The aim here is to find, among 11 films that contain indium, one with a band gap of 1.74 eV to within 0.07 eV. Each candidate gets its own PBEsol calculation in Quantum ESPRESSO 7.5, one after the other. Here is the mean nearest-neighbour distance of every candidate, as found in earlier calculations.

```
candidate         crystal structure                     film  mean nearest-neighbour distance (Å)
Al2GaInO6(10-10)              P-3m1                    8.2 Å                                 1.88
In5Sb3P2(100)                  Imm2                    4.4 Å                                 2.58
InPt2As(100)                 Pmn2_1                    3.7 Å                                 2.52
Sc3In2N5(100)                  C2/m                   14.0 Å                                 2.14
InAg2(0001)                       –   8 Å, Ag at the surface                                 2.83
Ga2InN3(100)                 Cmc2_1                   14.9 Å                                 1.95
In2Pt3Sn4(111)                    –  11 Å, In at the surface                                 2.75
ScInO3(11-20)                   R3c                    8.1 Å                                 2.04
Y2In(10-10)                P6_3/mmc                   13.8 Å                                 3.11
In2TeC(11-20)                   R3m                    3.9 Å                                 2.28
Hf2Ti9In(0001)                    –   7 Å, Hf at the surface                                 2.83
```

We lean on earlier results for films that contain indium, in which a larger mean nearest-neighbour distance mostly goes together with a smaller band gap.

Our first calculation, for In5Sb3P2(100), gives 1.33 eV. Too low. Going to a smaller mean nearest-neighbour distance, we tried In2TeC(11-20) (2.28 Å) and got 1.11 eV. For In2TeC(11-20) the result moved away from the target, which shows that the mean nearest-neighbour distance alone does not settle it. The search continues. Since we fell short, the next candidate is Ga2InN3(100), whose mean nearest-neighbour distance is smaller at 1.95 Å. It comes out at 1.16 eV. To bring the value up to the target, we chose a crystal with a smaller mean nearest-neighbour distance, namely Al2GaInO6(10-10) at 1.88 Å. The result is 1.71 eV. This is the one we were looking for, found after four runs.